The aim was to find the pressure at which the shortest interatomic distance of GaN (wurtzite) reached 1.964 Å, within 0.001 Å. Calculations with PBE in the unnamed code were used to answer this. Runs were possible only at the following settings: -2, -1, 0, 0.9, 2.1, 4.5, 9, 15, 22.5 and 30 GPa.

A first calculation was made at 0 GPa. The result was 1.967 Å. Because pressure usually brings the atoms closer together, a result that was too high indicated which side to search next. The workflow ran 15 GPa and obtained 1.920 Å. The last two runs, joined by a straight line, pointed to about 0.96 GPa. At 0.9 GPa, the closest available setting, the result was 1.964 Å. This value was accepted as within the tolerance, which ended the search.